At what biaxial strain in the (001) plane does the volume per atom of Co5Ni (P2/m) reach 10.203 Å³, within 0.020 Å³? We answer this with PBEsol calculations in VASP 6.6.1. Keep the available settings in mind. They are -1.5, -0.75, 0, +0.75 and +1.5 %, and nothing in between.

First run: at 0 %, we get 10.374 Å³. With the value too high, we look to what we know: stretching a crystal usually gives it more volume. This points to -0.75 %, which gives 10.261 Å³. Good direction, but we need more. At -1.5 % the result is 10.148 Å³. Neither -1.5 % nor -0.75 % gives a result within the tolerance. These two settings sit next to each other, and 10.203 Å³ lies between what they give. So there is no setting left to try. The nearest result comes from -1.5 %: 10.148 Å³. Joining the two results with a straight line gives about -1.13 % for the target.